This search asks which biaxial strain in the (0001) plane gives RbPb2PBr2 (P-6m2) a strain normal to the plane of 0.778 %, with a tolerance of 0.100 %. The answer comes from a series of calculations with PET-MAD-S 1.6 in UPET 0.3.1. Only -2, -1, +1 and +2 % are available as settings for the runs, and any answer must be chosen from among them.

To get started, we calculate at -2 % and obtain 1.419 %.

Since the result so far is too high and since a crystal that is stretched in a plane usually gets thinner across it, the sensible next step is +1 %. Running it gives -0.718 %.

Using a straight line through the last two points, we estimate that the target lies at about -1.1 %. The run at -1 %, the nearest available setting, yields 0.709 %.

That result is close enough to the target, 0.778 %, and the search ends after three runs.

For reference, here are all of these runs again, in the order they were made.

| strain (%) | normal strain (%) |
|---|---|
| -2 | 1.419 |
| 1 | -0.718 |
| -1 | 0.709 |